This search looks for the biaxial strain in the (001) plane that gives VCrNi8 (P4/m) a strain normal to the plane of 1.42 %, within 0.40 %. All runs use SevenNet-0 in SevenNet 0.13.0. The choice is limited to -2.4, -1.2, +1.2 and +2.4 %. Runs at other settings are not possible.

The first run is at -2.4 %. It gives 3.28 %.

The value so far is too high. It is known that a crystal that is stretched in a plane usually gets thinner across it. So the next setting is -1.2 %. It gives 1.69 %. This is within the tolerance. The search ends here.